Among 12 crystals that contain zinc, one with an effective electron mass of 0.087 mₑ (tolerance 0.005 mₑ) is sought. Each candidate is calculated in turn at the PBE+D4 level in CP2K. The calculations were performed on structures previously relaxed with PBEsol. Values of band gap for each candidate, from earlier calculations, are listed below.

```
candidate   structure  band gap (eV)
ZnGa2Te4          I-4          1.134
ZnGa2Se4          I-4          1.525
Zn4Te2SeS          P1          1.000
ZnHgS2           P3m1          0.304
Zn4Te2SeS          C2          0.994
Mg3Zn5SeS7       P3m1          1.727
Zn5SeS4           R3m          1.633
Mg3Zn4CdO8         Pm          0.882
MgZnCd2O4          Pm          0.537
ZnSiO3             Cm          1.104
ZnGa2S4           I-4          2.413
Zn4TeSe2S          Pm          0.813
```

The selection uses a trend from earlier results for crystals that contain zinc: where the band gap is larger, the effective electron mass is mostly larger.

1. For ZnGa2Te4, the first candidate, the calculated effective electron mass is 0.199 mₑ.
2. Above target. Next is MgZnCd2O4, with a smaller band gap (0.537 eV). Result: 0.142 mₑ.
3. Since the value is above the target, ZnHgS2 is chosen next for its smaller band gap of 0.304 eV. It yields 0.062 mₑ.

Search status: closed, no match. Expected band gap of the wanted crystal: 0.304 eV to 0.537 eV, as inferred from the completed runs and the search rule. Untried candidates in this interval: none. Closest result: ZnHgS2, with 0.062 mₑ.